## Dependence of the volume per atom of Mo4Te2SeS5 (P3m1) on the biaxial strain in the (0001) plane and choice of a working point

The question here is which biaxial strain in the (0001) plane gives Mo4Te2SeS5 (P3m1) a volume per atom of 19.02 Å³, to within 0.07 Å³. Calculations with rev-vdW-DF2, run in Quantum ESPRESSO 7.5, are used to answer it. Within this protocol, a run can be made at each of -4.5, -3, -1.5 and 0 %, and at no setting outside this list.

Starting at 0 %, the result is 19.96 Å³.
The present result is too high, and stretching a crystal usually gives it more volume. This points to -3 % as the next setting. There the value comes out at 19.03 Å³.
This value satisfies the tolerance, so the protocol stops at this point.